The aim is a band gap of 3.3 eV (within 0.2 eV) among 12 crystals of space group P2_1/c. SCAN calculations in VASP treat one candidate at a time. Geometry relaxation had been carried out with r2SCAN before these calculations. Known values of mean atomic mass for all candidates are given in the following table.

\begin{tabular}{lr}
\hline
candidate & mean atomic mass (u) \\
\hline
Ag2Te & 114 \\
TiGeO4 & 31 \\
TaNO & 70 \\
HfGeO4 & 53 \\
IrRuO4 & 60 \\
NaHSO4 & 17 \\
Na3YCl6 & 37 \\
Ca3WO6 & 40 \\
Ba2Bi2O5 & 86 \\
TaPO & 76 \\
TaAsO & 91 \\
HfO2 & 70 \\
\hline
\end{tabular}

The choice of candidates relies on a trend from earlier results for crystals of space group P2_1/c: a higher mean atomic mass mostly goes with a smaller band gap. The calculation for NaHSO4 comes first and returns 6.4 eV. A higher mean atomic mass is needed, and IrRuO4 (60 u) is calculated next, returning 0.0 eV. A straight line through the last two results puts the target at a mean atomic mass of about 38 u. Closest among those left is Na3YCl6 (37 u), which gives 5.8 eV. Linear estimation from the latest pair suggests a mean atomic mass near 47 u, so HfGeO4 (53 u) is next, yielding 3.2 eV. Matching the target of 3.3 eV, this crystal is the one sought, found after four runs.